The biaxial strain in the (001) plane at which ZnSe (zinc blende) has the wanted mean nearest-neighbour distance

Which biaxial strain in the (001) plane puts the mean nearest-neighbour distance of ZnSe (zinc blende) at 2.4723 Å, within 0.0020 Å? Calculations with PBE in VASP 6.6.1 settle it. Runs are only available at -4.5, -3, -1.5 and 0 %.

A first run at -3 % gives 2.4636 Å. So far the result is too low. Because stretching a crystal usually moves its atoms apart, the setting moves to -1.5 %, which gives 2.4735 Å. That is close enough, so the search stops after two runs. Between the runs, exactly 2.4723 Å corresponds to about -1.68 % by interpolation.